### Picking one of the crystals of space group Pmn2_1 by its minimum direct gap

Using LDA in CP2K, we calculate the minimum direct gap of 9 crystals of space group Pmn2_1, one at a time, until we find one at 1.599 eV within 0.060 eV. Earlier calculations give us a starting point: the mean nearest-neighbour distance of each candidate, shown in the table below.

```
candidate  mean nearest-neighbour distance (Å)
Ga2NCl                                    2.14
HgSO4                                     1.61
ScInN2                                    2.09
Si3Sn                                     2.38
GaAlSb2                                   2.63
Al2NCl                                    2.07
InBN2                                     1.69
In2NCl                                    2.33
ZnAg2SnS4                                 2.35
```

Earlier results show that, for crystals of space group Pmn2_1, the minimum direct gap is mostly smaller where the mean nearest-neighbour distance is larger. This is the rule we use to pick candidates. First up is Si3Sn. Its minimum direct gap is 0.182 eV. The value lies below the target, so we turn to InBN2, whose mean nearest-neighbour distance of 1.69 Å is smaller. It comes out at 1.198 eV. We are too low, which points to a crystal with a smaller mean nearest-neighbour distance. With 1.61 Å, HgSO4 fits, and it gives 1.930 eV. So the search ends without a match. Going by the results so far and the rule that guided the search, the crystal we want should have a mean nearest-neighbour distance between 1.61 Å and 1.69 Å, but none of the untried candidates falls in that range. The closest result was that of HgSO4, at 1.930 eV.